At which biaxial strain in the (0001) plane does the volume per atom of SiGeN2 (R3m) reach 13.090 Å³, within 0.030 Å³? I answer this with MACE-MPA-0+D3(BJ) calculations in MACE. Runs are available at -2, -1, 0, +1 and +2 % and at no other setting.

The first calculation is at +2 %. It gives 13.378 Å³.

The value so far is too high. Since stretching a crystal usually gives it more volume, I know which side to search on, and I try 0 % next. It gives 13.016 Å³.

Since 0 % and +2 % bracket the target, my next run is at +1 %, in between. It yields 13.178 Å³.

No setting reaches the target within the tolerance. The neighbouring settings 0 % and +1 % give results on either side of 13.090 Å³, but neither is close enough. The closest is 0 %, with 13.016 Å³. A straight line between the two results reaches 13.090 Å³ at about +0.5 %.